**A search by bulk modulus among elemental crystals**

Which of these 12 elemental crystals has a bulk modulus of 186.37 GPa, within 10.00 GPa? Each candidate is calculated in turn, with rSCAN in VASP.

Below is the volume per atom for each candidate, taken from earlier calculations.

| candidate | structure | volume per atom (Å³) |
|---|---|---|
| Au | fcc | 17.54 |
| Rh | fcc | 13.74 |
| Li | fcc | 21.07 |
| Ru | fcc | 13.58 |
| Ir | fcc | 14.30 |
| C | diamond | 5.62 |
| Mo | bcc | 15.62 |
| Pt | fcc | 15.32 |
| Pd | fcc | 14.90 |
| Nb | bcc | 18.23 |
| Ag | fcc | 17.22 |
| Ta | bcc | 18.05 |

In elemental crystals, the bulk modulus is mostly lower where the volume per atom is larger. Earlier results show this, and we use it to choose. Ir is calculated first. It gives 376.18 GPa. The result is above the target. So the next pick is Li, with a larger volume per atom of 21.07 Å³. It gives 12.67 GPa. Draw a straight line through the last two results. The target falls at a volume per atom of roughly 17.84 Å³. Next: Ta, with 18.05 Å³. It gives 202.68 GPa. Linear estimate from the last two results: a volume per atom of about 18.31 Å³. The nearest remaining candidate is Nb (18.23 Å³). Result: 176.62 GPa. This crystal matches the target 186.37 GPa. The search stops after four runs.